Which of 11 crystals that contain scandium has a band gap of 3.60 eV, within 0.20 eV? Calculations with HSE06 in the unnamed code are run for one candidate at a time. The crystal structures were relaxed beforehand with r2SCAN.

For each candidate the mean atomic mass is known in advance, as listed below.

```
candidate	mean atomic mass (u)
ScInCu2O4 (P-3m1)	43.86
LaLuSc2O6 (I-42m)	49.98
LiScO2 (P6_3/mmc)	20.97
Sc2O3 (R-3)	27.58
ScZnAlO4 (Imma)	28.76
ScSbS2 (C2/c)	57.71
Y2ScGa2InN6 (Cm)	46.76
Sc2SeS (R-3m)	50.24
Sc2Si2O7 (C2/m)	23.46
CuScO2 (R-3m)	35.12
ScNiGe (P-62m)	58.76
```

Earlier results for crystals that contain scandium show that the mean atomic mass and the band gap mostly move in opposite directions. This trend guides the choice of candidates.

For the first candidate, Y2ScGa2InN6, the band gap is 2.42 eV. The result is below the target. Moving to a lower mean atomic mass leads to ScInCu2O4, whose mean atomic mass is 43.86 u. The calculation gives 2.11 eV. Contrary to the expected trend, ScInCu2O4 takes the value further from the target. This shows that the mean atomic mass is not the only factor. The search continues. Since the result is too low, a candidate with a lower mean atomic mass is chosen. ScZnAlO4 has a mean atomic mass of 28.76 u and gives 5.19 eV. A straight line through the last two results puts the target at a mean atomic mass of about 36.56 u. Of the remaining candidates, CuScO2 comes nearest, with 35.12 u. It gives 3.60 eV. This crystal meets the target of 3.60 eV within the tolerance. Four runs were needed in total.